What we set out to find was the biaxial strain in the (100) plane that brought the volume per atom of Si5Ge3Sn4 (Cm) to 27.180 Å³ within 0.040 Å³, using PBEsol calculations in VASP. Only the settings 0, +1, +2 and +3 % are admissible for the calculations.

We started at +1 % and got 26.883 Å³.

At this point the value was too low. We knew that stretching a crystal usually gives it more volume, so we moved to +2 %, which gave 27.155 Å³.

This was close enough to 27.180 Å³, so no further runs were needed.